We look for the strain along [1-100] under uniaxial stress that brings the minimum direct gap of ScAl2N3 (P3m1) to 3.072 eV, within 0.009 eV, using AM05 calculations in VASP. Relaxation of the structures was done first, with PBEsol. Runs are possible only at the following settings: 0, +1.5, +3 and +4.5 %.

At +1.5 % the first run gives 3.015 eV.

This is too low, and one run does not show which way to go. A second run at +3 % gives 3.069 eV.

This lies within the tolerance of the target, so no further run is needed. Total: two runs.